The question addressed here is which of 10 crystals of space group Imm2 has an effective hole mass of 0.404 mₑ, within 0.020 mₑ. The effective hole mass is calculated with TASK in GPAW, one candidate at a time. Prior to these calculations, all structures were relaxed with PBEsol.

Earlier calculations provide the minimum direct gap for each candidate, as given in the following table.

| candidate | minimum direct gap (eV) |
|---|---|
| CdHg2Te2S | 0.5 |
| BaSn2PbO6 | 3.0 |
| MgHg2Te2S | 0.9 |
| Cd2HgSeS2 | 1.5 |
| Si4GePb | 0.4 |
| BeHg2Te2S | 0.6 |
| MgCd2SeS2 | 3.2 |
| BeCd2SeS2 | 3.1 |
| B3Sb2As | 1.7 |
| ZnCd2SeS2 | 2.6 |

In earlier results for crystals of space group Imm2, the minimum direct gap and the effective hole mass mostly rise together: a larger minimum direct gap goes with a larger effective hole mass. This is used to select candidates.

Starting with Cd2HgSeS2, the calculation gives an effective hole mass of 0.341 mₑ. The result lies below the target. Moving to a larger minimum direct gap, the next candidate is B3Sb2As, at 1.7 eV, and it gives 0.182 mₑ. The result for B3Sb2As moved away from the target, contrary to the rule of thumb, so the minimum direct gap is evidently not the only factor. The search continues. Since the value is too low, a candidate with a larger minimum direct gap follows, namely ZnCd2SeS2 with 2.6 eV. The calculation gives 0.403 mₑ. The search is complete, since this crystal meets the target, 0.404 mₑ.